We want to find the biaxial strain in the (010) plane at which MgPdF4 (Cmmm) has a volume per atom of 12.81 Å³, to within 0.02 Å³. The calculations use PW91 in SIESTA. In this set of calculations, runs are possible at -1, 0, +1 and +2 % and nowhere in between.

A first run at 0 % comes out at 12.97 Å³.

So far the result is too high. We know that stretching a crystal usually gives it more volume. That points us to −1 %, and this run gives 12.81 Å³. That meets the target, so we stop after two runs.